### Matching a set ionisation energy among films with (11-20) faces

The task is to find, among 15 films with (11-20) faces, one whose ionisation energy is 6.249 eV within 0.090 eV. Calculations use PBEsol in GPAW 26.7.0, one crystal at a time.

Earlier calculations give the following band gap for the candidates.

| candidate | crystal structure | film | band gap (eV) |
|---|---|---|---|
| Al2InAsP2(11-20) | P3m1 | 4.0 Å | 1.948 |
| SrAl2GaAs(11-20) | P3m1 | 4.2 Å | 0.625 |
| BeGeAs2(11-20) | P3m1 | 3.8 Å | 1.401 |
| In2CS(11-20) | R3m | 3.8 Å | 1.056 |
| AlIn2As3(11-20) | P3m1 | 4.2 Å | 1.623 |
| Al2SbP(11-20) | P3m1 | 8.2 Å | 1.218 |
| SrClF(11-20) | P6_3/mmc | 6.2 Å | 4.789 |
| Cd2SeS(11-20) | R-3m | 3.9 Å | 0.942 |
| In2SbP(11-20) | R3m | 8.8 Å | 0.918 |
| GaAlSb2(11-20) | R3m | 4.3 Å | 1.178 |
| RbKCl2(11-20) | R-3m | 9.0 Å | 4.374 |
| Mg5Si5Sb2As8(11-20) | – | 10 Å, Sb at the surface | 0.310 |
| Pb3SeS2(11-20) | P-3m1 | 8.4 Å | 1.165 |
| ZrHgS3(11-20) | R-3c | 9.9 Å | 1.048 |
| Y2AlInN4(11-20) | P3m1 | 5.4 Å | 0.927 |

Earlier results for films with (11-20) faces show that those with a larger band gap mostly have a higher ionisation energy. This guides the choice here. The search starts with BeGeAs2(11-20), which gives 5.600 eV. Too low. Next comes Al2InAsP2(11-20), with a larger band gap of 1.948 eV, giving 5.726 eV. Joining the last two results by a straight line points to a band gap of about 4.218 eV. Among the rest, RbKCl2(11-20), at 4.374 eV, is closest. Its result is 5.766 eV. That is too low, so a crystal with a larger band gap is next: SrClF(11-20), at 4.789 eV. It gives 6.193 eV. That matches the target of 6.249 eV, so this is the crystal sought. The search ends after four runs.